Using PBE in VASP, I calculate the degree of spin polarisation near the Fermi level of 8 crystals of space group P-6m2 that contain sulfur one at a time until one reaches 75.5 % within 1.0 %. From earlier calculations I already have the volume per atom for every candidate:

| candidate | volume per atom (Å³) |
|---|---|
| BaSrV2S6 | 21.80 |
| K2VCS | 23.10 |
| Fe2TeS | 16.70 |
| MnMoCS | 11.92 |
| V3GeS4O | 17.24 |
| VIn2CS | 19.52 |
| Fe3GeS4O | 17.04 |
| VTl2CS | 20.52 |

In earlier results for crystals of space group P-6m2 that contain sulfur, the degree of spin polarisation near the Fermi level was mostly higher when the volume per atom was larger. This guides the search. For BaSrV2S6, the first candidate, the degree of spin polarisation near the Fermi level comes out as 81.2 %. The result is above the target. Next is VTl2CS, with a smaller volume per atom of 20.52 Å³, which gives 75.2 %. The result lies within the tolerance, so this crystal is the one sought.